Selecting from crystals of three elements by density

The density is to be 2.414 g/cm³, within 0.100 g/cm³, for one of 8 crystals of three elements. Candidates are calculated singly with PET-OMAD-S, using UPET. The table gives the known mean atomic mass of each candidate.

```
candidate     structure  mean atomic mass (u)
CaZn2Sb2          P-3m1                 82.87
CaHg2Sb2          P-3m1                136.96
Y2Hf2O7           Fd-3m                 58.80
Al8AsP7              Cm                 31.72
ZnPbSe2          I4/mcm                107.63
RuWSi      half-Heusler                104.33
YInN2            P2_1/m                 57.94
Cu2GeS3            Imm2                 49.32
```

In earlier results for crystals of three elements, the mean atomic mass and density mostly rise together, a higher mean atomic mass going with a higher density. This shapes the choice.

1. We begin with Cu2GeS3, which gives 4.568 g/cm³.
2. The value is too high. Moving to a lower mean atomic mass, Al8AsP7 (31.72 u) gives 2.472 g/cm³.

This crystal therefore meets the requirement, which ends the search.